# Matching a desired minimum direct gap across crystals that contain germanium

The question here is which of 9 crystals that contain germanium has a minimum direct gap of 1.474 eV, within 0.100 eV, with the minimum direct gap calculated for one candidate at a time at the rSCAN level in GPAW. The geometries entering these calculations stem from an earlier relaxation with PBE. The mean atomic mass of every candidate is already known and is listed in the following table.

| candidate | structure | mean atomic mass (u) |
|---|---|---|
| RuGe | P2_13 | 87 |
| TiGe | zinc blende | 60 |
| ZrSiGe2O8 | C2 | 33 |
| Si5GeC4 | I-4 | 26 |
| GeO2 | P3_221 | 35 |
| ZrGeSn2O8 | I-4 | 44 |
| ZrGe3O8 | C222 | 36 |
| SiGe2PbO8 | C2 | 42 |
| GeSnO4 | Pmmm | 43 |

Among crystals that contain germanium, earlier results indicate that a higher mean atomic mass mostly goes together with a smaller minimum direct gap, which served as a guide in selecting the next candidate.

GeO2 is taken as the first candidate and yields 3.894 eV. Because the last value is too high, TiGe is chosen next for its higher mean atomic mass of 60 u, yielding 0.461 eV. The value lies below the target, which points to a candidate whose mean atomic mass is lower. For ZrGeSn2O8, with 44 u, the result is 2.549 eV. After three runs, the search ends without a match. Both the accumulated results and the selection rule point to a mean atomic mass between 44 u and 60 u for the sought crystal, but no remaining candidate lies in this range, and the nearest result, 0.461 eV, belongs to TiGe.